Determination of the strain along [001] under uniaxial stress at which Sc2O3 (C2/m) attains a prescribed volume per atom

At which strain along [001] under uniaxial stress does the volume per atom of Sc2O3 (C2/m) come to 11.67 Å³, within 0.02 Å³? Calculations with MACE-MPA-0, carried out in MACE 0.3.16, are used to answer this. Runs are possible at 0, +1.5, +3 and +4.5 %, and at no intermediate or other setting.

A first run is made at 0 %. It gives 11.37 Å³. With the value too low, the choice of the next setting follows from physics: stretching a crystal usually gives it more volume. The run at +3 % gives 11.57 Å³. A linear estimate from the last two results places the target at about +4.5 %. The closest setting available, +4.5 %, gives 11.68 Å³. This result is acceptable within the tolerance, which ends the search.